### Search among tellurium-doped crystals for a target substitution energy

Target: a substitution energy of 0.68 eV, within 0.04 eV. Candidates: 11 tellurium-doped crystals. Method: r2SCAN+D3(BJ) in the unnamed plane-wave code, one candidate per run.

Each candidate has a distance to the site's neighbours from earlier calculations. These are listed below.

```json
[
  {"candidate": "GeS2", "crystal structure": "P4_2/nmc", "defect": "Te-doped, cell of 24 atoms", "mean distance to neighbours (Å)": 2.543},
  {"candidate": "V2Se", "crystal structure": "P4/nmm", "defect": "Te-doped, cell of 24 atoms", "mean distance to neighbours (Å)": 2.725},
  {"candidate": "Ga3Se2S", "crystal structure": "P3m1", "defect": "Te-doped, cell of 36 atoms", "mean distance to neighbours (Å)": 2.606},
  {"candidate": "InSe", "crystal structure": "P6_3/mmc", "defect": "Te-doped, cell of 32 atoms", "mean distance to neighbours (Å)": 2.801},
  {"candidate": "SnSeS", "crystal structure": "P2/m", "defect": "Te-doped, cell of 24 atoms", "mean distance to neighbours (Å)": 2.866},
  {"candidate": "TaS2", "crystal structure": "R-3m", "defect": "Te-doped, cell of 24 atoms", "mean distance to neighbours (Å)": 2.776},
  {"candidate": "ZnS", "crystal structure": "R3m", "defect": "Te-doped, cell of 30 atoms", "mean distance to neighbours (Å)": 2.559},
  {"candidate": "HfSn2SeS5", "crystal structure": "P3m1", "defect": "Te-doped, cell of 36 atoms", "mean distance to neighbours (Å)": 2.839},
  {"candidate": "Al3Ga5Se4S4", "crystal structure": "P3m1", "defect": "Te-doped, cell of 48 atoms", "mean distance to neighbours (Å)": 2.629},
  {"candidate": "TiSe2", "crystal structure": "CdI2 type", "defect": "Te-doped, cell of 27 atoms", "mean distance to neighbours (Å)": 2.701},
  {"candidate": "Sb8Se3", "crystal structure": "R-3m", "defect": "Te-doped, cell of 33 atoms", "mean distance to neighbours (Å)": 3.008}
]
```

For tellurium-doped crystals, earlier results link a larger distance to the site's neighbours to a lower substitution energy in most cases. Candidates are chosen with this in mind. The first candidate is Te-doped Al3Ga5Se4S4. Its substitution energy comes out as 1.36 eV. The result exceeds the target. Next comes Te-doped V2Se, whose distance to the site's neighbours is larger at 2.725 Å. Result: 1.11 eV. Fitting a straight line to the last two points places the target near a distance to the site's neighbours of 2.890 Å. Te-doped SnSeS, with 2.866 Å, is nearest among those left and yields 0.62 eV. The last two results define a straight line that reaches the target at a distance to the site's neighbours of about 2.849 Å. The next candidate, Te-doped HfSn2SeS5 (2.839 Å), gives 0.84 eV. Outcome: no crystal found. Taken together, the results and the search rule put the expected distance to the site's neighbours between 2.839 Å and 2.866 Å. None of the candidates not yet computed falls in this interval. Closest value obtained: 0.62 eV, for Te-doped SnSeS.